Which of 9 crystals that contain cadmium has a band gap of 0.88 eV, within 0.04 eV? The band gap is calculated with LDA in VASP, one candidate at a time. Before these calculations, the structures had been relaxed with r2SCAN. The table below gives the known mean atomic mass of each candidate.

| candidate | structure | mean atomic mass (u) |
|---|---|---|
| Cd2SiSnP4 | I-4 | 61.9 |
| CdAg2SnTe4 | I-42m | 119.7 |
| Cd2Pb3Se5 | C2/m | 124.1 |
| CdSiP2 | I-42d | 50.6 |
| CdTe | wurtzite | 120.0 |
| CdSe | wurtzite | 95.7 |
| CdPb2Te2Se | I4mm | 143.5 |
| CdS | wurtzite | 72.2 |
| Cd3Te2Se | Imm2 | 111.9 |

For crystals that contain cadmium, earlier results suggest that mean atomic mass and band gap move in opposite directions: a higher mean atomic mass usually means a smaller band gap. This is how the candidates are chosen.

The first candidate is CdAg2SnTe4, with a band gap of 0.00 eV.

Too low, so a lower mean atomic mass is wanted next. CdSiP2, with 50.6 u, gives 1.24 eV.

Through the last two results a straight line suggests a mean atomic mass near 70.7 u. CdS, at 72.2 u, is the nearest of the remaining candidates and gives 0.90 eV.

The result is within the tolerance. This is the crystal we were searching for.